## Which pressure gives CdH6C2 (P2_1/c) the density we want?

Using PET-OMat-S+D3(BJ) in UPET, I look for the pressure at which the density of CdH6C2 (P2_1/c) equals 2.824 g/cm³, within 0.020 g/cm³. For this exercise, runs are possible at 0, 0.5, 1 and 2 GPa only.

I start at 0 GPa and get 2.566 g/cm³. The value so far is too low. Since pressure raises the density, I know which side to search on, and I try 0.5 GPa next. It gives 2.710 g/cm³. By a straight line through the two most recent points, the target lies at about 0.90 GPa. At 1 GPa, the closest setting I can use, I get 2.812 g/cm³. Close enough: the search finishes here, after three runs in total.